# Tuning the volume per atom of YAlO3 (R-3c) through the biaxial strain in the (0001) plane

The volume per atom of YAlO3 (R-3c) should come to 9.978 Å³, within 0.010 Å³. The question is which biaxial strain in the (0001) plane achieves this, and PBEsol calculations in VASP settle it. Runs were possible at a fixed set of values, namely -0.5, 0, +0.5 and +1 %.

The first run, at 0 %, gives 10.048 Å³. The result is too high. Basic physics says that stretching a crystal usually gives it more volume. This makes −0.5 % the sensible next setting. It returns 9.974 Å³. This result is close enough to the target of 9.978 Å³. The search is over after two runs. By interpolation, the value would hit 9.978 Å³ exactly at roughly −0.473 %.